### Dependence of the band gap of MgPbSeS (P-6m2) on biaxial strain in the (0001) plane

To locate the biaxial strain in the (0001) plane that brings the band gap of MgPbSeS (P-6m2) to 0.48 eV (tolerance 0.01 eV), we carried out a series of LDA calculations with GPAW 26.7.0. Calculations are available only at the following settings: -0.8, 0, +0.8 and +1.6 %.

An initial calculation at 0 % yields 0.55 eV. As the result lies above the target and a single run does not indicate which way to proceed, we tried -0.8 %, which gives 0.48 eV. The result is within the tolerance, so no further runs were required.